### Crystals of four elements: which one has the wanted formation energy

This search covers 13 crystals of four elements. The goal is a formation energy of -0.761 eV/atom, within 0.100 eV/atom. Each candidate is calculated in turn with r2SCAN in VASP 6.6.1. Each candidate has a known mean atomic mass. These values are listed here.

| candidate | mean atomic mass (u) |
|---|---|
| K4ZnAsP (R3m) | 46.8 |
| Al8CoNi4Rh (P2/m) | 43.7 |
| Al4Ni2RhIr (Pmm2) | 65.1 |
| LuScAl2Se6 (P2_1/c) | 74.8 |
| HfInIrRu (F-43m) | 146.7 |
| RbKZrF6 (P-3m1) | 36.6 |
| Cs2BaV4O12 (P4/mmm) | 42.0 |
| ZnSbAsO (P4/nmm) | 69.5 |
| ZrHf2NbO8 (C2/m) | 55.8 |
| CdSnAsP (R3m) | 84.3 |
| LiGaNiCl6 (P-31c) | 38.7 |
| Ru2Mo2As3C (P3m1) | 78.9 |
| SrTiGa2O6 (R32) | 37.1 |

Among crystals of four elements, a higher mean atomic mass usually goes with a higher formation energy. The search uses this to pick the next candidate.

The first candidate is K4ZnAsP. Its formation energy comes out as -0.555 eV/atom. This is too high. So a crystal with a lower mean atomic mass is next: Cs2BaV4O12, with 42.0 u. It gives -2.724 eV/atom. This lies below the target. Next is Al8CoNi4Rh, whose mean atomic mass is higher, at 43.7 u. Its result is -0.705 eV/atom. This crystal is the one that was searched for.